This entry follows a search through 10 crystals that contain niobium for a formation energy of -2.8025 eV/atom, within 0.1000 eV/atom. Each candidate is calculated in turn with PBEsol, using VASP 6.6.1.

For each candidate, the mean atomic mass is already available:

| candidate | structure | mean atomic mass (u) |
|---|---|---|
| TaNb3O10 | P1 | 44 |
| Ta4Nb4SiCN4 | C222 | 85 |
| TiNbW2C4 | Pmm2 | 70 |
| Ba2NbSbO6 | Amm2 | 59 |
| Zr4NbCrN6 | P-3m1 | 49 |
| Zr4Nb2CN5 | Pm | 53 |
| NbPdW2Si5 | Cm | 79 |
| Ti4NbN5 | Immm | 35 |
| BaNb2O6 | P4/mmm | 47 |
| Sc2NbPbO6 | R32 | 49 |

Among crystals that contain niobium, a higher mean atomic mass has mostly gone with a higher formation energy in earlier results, and the search uses that as a guide.

First up is NbPdW2Si5. Its formation energy comes out at -0.3461 eV/atom.

That is too high, so next comes a crystal with a lower mean atomic mass: TaNb3O10, at 44 u. It gives -2.8001 eV/atom.

That fits, so the search stops with this crystal.